Among 13 crystals that contain tin, we look for one with a band gap of 1.2 eV within 0.1 eV, calculating candidates one at a time with LDA in VASP 6.6.1. All crystal structures were relaxed beforehand with PBE.

Each candidate's mean atomic mass, already known, is listed in the table.

```
candidate   structure  mean atomic mass (u)
Mn3Co3Sn2        Amm2                    72
Ni3Cu3Sn2        R-3m                    76
CuAuSn         I4/mmm                   126
Tl2SnF6         P-3m1                    71
ZnSnO3            R-3                    46
Ge3Sn2Te5        C2/m                   109
AuSn4            Ccce                   134
Sr2TiSnO6        I4/m                    44
CuAuSn2         P-3m1                   124
WSnO5            I4mm                    55
Si4GeSn          Imm2                    51
SrZr2SnO6        Pmm2                    48
Ba2Sn3PbO9     P4/mmm                    65
```

Previous results for crystals that contain tin link a higher mean atomic mass mostly to a smaller band gap, and the choice is based on this.

1. The first candidate, AuSn4, gives 0.0 eV.
2. A lower mean atomic mass should raise the result, so Ge3Sn2Te5 (109 u) is calculated next, giving 0.2 eV.
3. This is too low, so a crystal with a lower mean atomic mass follows: Ni3Cu3Sn2 (76 u), which gives 0.0 eV.
4. The result for Ni3Cu3Sn2 moved away from the target, against the rule of thumb, so the mean atomic mass is not all that counts. The search continues. Being too low, the result calls for a lower mean atomic mass. ZnSnO3, with 46 u, gives 1.2 eV.

This crystal matches the target of 1.2 eV within tolerance and is the one sought, found after four runs.